## Screening crystals that contain manganese by maximum atomic spin moment

The goal is a maximum atomic spin moment of 4.2 μB, within 0.1 μB. There are 11 crystals that contain manganese to choose from, and each is calculated with PBEsol in VASP 6.6.1 only when needed.

Before starting, look at the density of states near the Fermi level of the candidates, which earlier calculations provide:

| candidate | DOS within 0.2 eV of the Fermi level (states/eV per atom) |
|---|---|
| MnFeNi5Ru (Pmm2) | 1.078 |
| MnFeNiPd (P4mm) | 0.727 |
| La2MnGa6 (Fm-3m) | 0.339 |
| Cs2LiMnF6 (Fm-3m) | 0.474 |
| Ba2MnCrO6 (P4/mmm) | 0.426 |
| NbMn2FeO6 (R3) | 0.415 |
| CaZrMn2Co2 (Imm2) | 1.028 |
| Mn2GaAgTe4 (I-42m) | 0.201 |
| MnFeCo3Pd3 (R-3m) | 0.996 |
| MnNi2Ge (Heusler) | 0.668 |
| MnFe5Co2Pd2 (Amm2) | 0.967 |

To pick the next candidate, we use a trend seen in earlier results for crystals that contain manganese: a higher density of states near the Fermi level mostly comes with a smaller maximum atomic spin moment.

Starting with Ba2MnCrO6, the result is 2.9 μB.

With the value below the target, Mn2GaAgTe4 is chosen for its lower density of states near the Fermi level of 0.201 states/eV per atom. It yields 4.2 μB.

This crystal matches the target of 4.2 μB within the tolerance, so it is the one we were looking for.